Search over biaxial strain in the (001) plane for CaF2 (fluorite). Goal: strain normal to the plane 0.710 % ± 0.070 %. Each run uses PET-MAD-S 1.6+D3(BJ) in UPET 0.3.1. The available settings are limited to -1, -0.5, +0.5 and +1 %.

At +0.5 % the result is -0.433 %.

A crystal that is stretched in a plane usually gets thinner across it. With the value too low, the next run uses -1 % and gives 0.665 %. The target was 0.710 %. This result is within tolerance, and the search stops here.